### In2AsP (P-4m2): finding the biaxial strain in the (001) plane for a given band gap

Which biaxial strain in the (001) plane gives In2AsP (P-4m2) a band gap of 0.41 eV, within 0.01 eV? Runs with r2SCAN in the unnamed code settle this. Restrict the search to -2.4, -1.2, 0, +1.2 and +2.4 %, since these are the only settings at which runs can be carried out.

Starting at -2.4 %, the calculation gives 0.55 eV. The first run, at the outermost setting, gave a value that is too high. With that, the search can only move in one direction. Next comes -1.2 %, with a result of 0.54 eV. The last step went the right way but not far enough, so we go on to 0 %. It gives 0.52 eV. Continuing in the same direction, at +2.4 % the result is 0.27 eV. Linearly, the target would lie at about +1.1 %. The closest setting available is +1.2 %. It gives 0.41 eV. That is close enough to the target, so we stop here.